Using Quantum ESPRESSO with PBEsol, we search for the biaxial strain in the (10-10) plane giving IrRu (WC type) a mean nearest-neighbour distance of 2.6676 Å, within 0.0020 Å. Runs can only be done at -1, -0.5, 0, +0.5 and +1 %.

First, at 0 %: 2.6611 Å. The value so far is too low. Since stretching a crystal usually moves its atoms apart, the next run uses +0.5 %, which gives 2.6680 Å. This lies within the tolerance of the target, so the search ends after two runs. For exactly 2.6676 Å, interpolation between runs suggests about +0.471 %.